# Pressure required for a given change in volume per atom in ZnAg2SnS4 (I-42m)

For ZnAg2SnS4 (I-42m), the pressure is varied until the change in volume per atom comes to -2.041 % within 0.300 %. Method: PBEsol, program: Quantum ESPRESSO. Calculations can be carried out at 1.5, 3, 4.5 and 6 GPa and at no other settings.

Run 1, at 4.5 GPa: -5.679 %. Too low, but one run does not show which way to go. At 3 GPa, -3.994 % is obtained. The linear estimate is about 1.3 GPa. Nearest setting: 1.5 GPa. Result: -2.111 %. This is within the tolerance, and the search ends.

All runs are collected below in the order performed.

| pressure (GPa) | change in volume (%) |
|---|---|
| 4.5 | -5.679 |
| 3 | -3.994 |
| 1.5 | -2.111 |